We wanted to find the strain along [100] under uniaxial stress at which Si2GeO6 (C222) had a uniaxial stress of -2.0 GPa, give or take 0.2 GPa. For that we ran PBE in VASP 6.6.1. Only the settings -1.6, -0.8, +0.8 and +1.6 % are admissible for the calculations.

At +0.8 %, the starting point, the calculation gave 1.0 GPa.

Since more stretching needs more tensile stress, and our value was too high, we went to -1.6 % next. It came out at -1.9 GPa.

This was close enough to -2.0 GPa, so no further runs were needed.